The aim of this search is to find which of 12 crystals that contain germanium has a mean nearest-neighbour distance of 1.70 Å, within 0.05 Å. The mean nearest-neighbour distance is calculated for one candidate at a time with r2SCAN in VASP. The known values of mean atomic mass for the candidates are collected in the table below.

| candidate | structure | mean atomic mass (u) |
|---|---|---|
| GeSn3 | I-42d | 107.19 |
| HfGeN2O | I4mm | 59.03 |
| Sc3AlGe | Pm-3m | 46.90 |
| Hf2SiGe | Pmc2_1 | 114.42 |
| Si4GeSn3 | Cmm2 | 67.64 |
| Ta2W3Si8Ge2 | Fmm2 | 85.56 |
| Ni3PtSiGe3 | Pm | 77.14 |
| Pt2Ge3 | Pnma | 121.61 |
| Si3GeO8 | P3m1 | 23.74 |
| TaAlSiGeO8 | I-4m2 | 36.39 |
| TiNbSiGe | Cmm2 | 60.37 |
| Ba3Al3SiGe2 | R32 | 74.03 |

For crystals that contain germanium, a higher mean atomic mass has mostly been accompanied by a larger mean nearest-neighbour distance in earlier results. This relation is used to direct the search. The search started from Pt2Ge3, for which the calculated mean nearest-neighbour distance is 2.50 Å. Because the result is too high, a candidate with a lower mean atomic mass followed, namely TiNbSiGe with 60.37 u. The calculated value is 2.57 Å. The outcome for TiNbSiGe departs from the rule of thumb, as it moved away from the target. This shows that mean atomic mass alone does not decide the matter. The search goes on. Since the value exceeds the target, the next candidate was chosen with a lower mean atomic mass. This is Si3GeO8, at 23.74 u, and the result was 1.61 Å. A straight line through the last two results places the target at a mean atomic mass of about 27.17 u. Of the remaining candidates, TaAlSiGeO8 comes nearest, at 36.39 u, and it gave 1.73 Å. This crystal meets the requirement, and the search is accordingly closed.